This search looks for the pressure that gives MoPbO3 (cubic perovskite) a lattice parameter a of 3.9908 Å, within 0.0020 Å. Each run is a calculation with PBE in Quantum ESPRESSO 7.5. The calculations could be run only at 0, 2, 4 and 6 GPa.

At 0 GPa, the first calculation yields 4.0191 Å.

The result is too high. Basic physics says that pressure usually shortens the lattice parameters. This makes 2 GPa the sensible next setting. It returns 4.0053 Å.

A straight line through the last two runs reaches the target at about 4.1 GPa. The nearest available setting is 4 GPa, which gives 3.9921 Å.

That counts as a match for 3.9908 Å. The search stops after three runs.